**Search over share of Pb replaced by Cd for the band gap of Pb2SeS (P4/mmm)**

Goal: find the share of Pb replaced by Cd at which Pb2SeS (P4/mmm) has a band gap of 0.313 eV, within 0.009 eV. We use r2SCAN calculations in VASP 6.6.1. The data set covers 0, 25, 50 and 75 % and no other settings.

First run: at 0 %, 0.566 eV.

The first run used a setting at one end of the range. Its result was too high. Only settings on one side are left. The next run uses 25 % and gives 0.332 eV.

Moving further in the same direction, we run at 50 %. This gives 0.310 eV.

This matches the target of 0.313 eV within the tolerance. The search stops after three runs.

By interpolation between the runs, the value 0.313 eV lies at about 46.6 %.